Problem: find the thickness of a film with (11-20) faces for which the calculated surface energy of Li5NCl2 (R-3m) lies within 0.005 J/m² of 0.496 J/m². Method: MACE-MPA-0, in MACE. Only the following settings are available for runs: 3.6, 5.4, 7.2 and 9 Å.

The first run, at 3.6 Å, gives 0.372 J/m².

An initial calculation at the limit of the range gave a value below the target. Only settings in one direction are therefore left, and 5.4 Å follows with 0.460 J/m².

The change was in the right direction but too small. Going further, to 7.2 Å, we find 0.498 J/m².

We have reached the target of 0.496 J/m² within the tolerance, which ends the search.